For BaCaCl2F2 (R-3m) we ask which pressure gives a density of 3.400 g/cm³ within 0.020 g/cm³. The answer comes from a series of PBE calculations carried out in VASP. Our choice is restricted to 0, 1, 2 and 4 GPa, because these are the only settings at which a run can be done.

The starting run at 1 GPa comes out at 3.311 g/cm³.

At this point the value is too low. Recall that pressure raises the density. Following this, we move to 2 GPa, which gives 3.408 g/cm³.

This is close enough to 3.400 g/cm³, so the search is complete after two runs.